## Finding the strain along [001] under uniaxial stress at which ZrO2 (P4_2/nmc) reaches a target band gap

We sought the strain along [001] under uniaxial stress at which the band gap of ZrO2 (P4_2/nmc) reaches 6.182 eV, within 0.020 eV, using HSE06@PBE calculations in GPAW. All calculations were performed on structures relaxed beforehand with PBEsol. Within this study, runs can be made at -3, -1.5, 0, +1.5 and +3 % and at no other setting.

We started at 0 %, which gives 6.095 eV.

To establish a direction after this too-low value, we calculated at +3 %, obtaining 6.187 eV. This lies within the tolerance, and the search for 6.182 eV ended after two runs.